## Crystals that contain lithium: picking a crystal by its mean nearest-neighbour distance

We search 11 crystals that contain lithium for a mean nearest-neighbour distance of 2.38 Å within 0.04 Å, computing one candidate at a time with SevenNet-l3i5 in SevenNet.

The table below lists the mean atomic mass of every candidate, which is already known.

```
candidate  structure  mean atomic mass (u)
Li2MgSn      Heusler                  39.2
Li4YSbO6          C2                  27.9
LiRu3Si2      P6/mmm                  61.1
Li5SbO5         C2/m                  21.5
KLiTa2O6          C2                  50.4
LiAuS2           P-1                  67.0
LiCu3O2         R-3m                  38.3
Na2LiSbO4      P-6m2                  29.8
Li2InCd      Heusler                  60.3
Li2SnTeO6         R3                  35.6
LiZr4CuS8      F-43m                  49.4
```

Among crystals that contain lithium, those with a higher mean atomic mass mostly have a larger mean nearest-neighbour distance in earlier results, and this guides our choice. Li2SnTeO6 comes first, with a mean nearest-neighbour distance of 1.97 Å. That is too low, so the next candidate has a higher mean atomic mass: LiZr4CuS8, with 49.4 u. It gives 2.41 Å. That matches the target of 2.38 Å, and the search ends after two runs.